Among 10 crystals that contain germanium, one with a density of 13.64 g/cm³, within 0.20 g/cm³, was searched for by calculating candidates one by one with PBEsol in the unnamed plane-wave code.

The mean atomic mass of each candidate is already known and listed below.

```
candidate            mean atomic mass (u)
MnNi4Ge3 (Im-3m)                       63
Mn2CoRhGe2 (P-6m2)                     69
Au2Ge (cubic Laves)                   156
GeB (Iba2)                             42
W4Si7Ge (Imm2)                         84
Zr2SiGeO8 (I-4)                        34
MoSiGe (Fdd2)                          66
Ti4Ni3PtGe4 (P-43m)                    71
TiVSiGe (Cmm2)                         50
Si3GeSnC (P1)                          48
```

For crystals that contain germanium, earlier results indicate that the density is mostly higher where the mean atomic mass is higher. This served as a guide in the search.

The first candidate, MnNi4Ge3, gives a density of 8.77 g/cm³. Next, Au2Ge was chosen for its higher mean atomic mass of 156 u, since the previous value was too low. It yields 13.54 g/cm³. No other candidates were needed, because this crystal meets the target of 13.64 g/cm³ within the tolerance.